The strain normal to the plane of Zr (hcp) is to be brought to 1.465 %, within 0.300 %. The required biaxial strain in the (10-10) plane is found by runs with PBE, done in SIESTA. The runs are limited to -3, -1.5, +1.5 and +3 %.

The first run is made at +3 %. It gives -2.638 %.

The present value is too low. The side to search is set by a known relation: a crystal that is stretched in a plane usually gets thinner across it. Accordingly -1.5 % is used. It yields 1.607 %.

The result is close enough to 1.465 %, and the search is complete.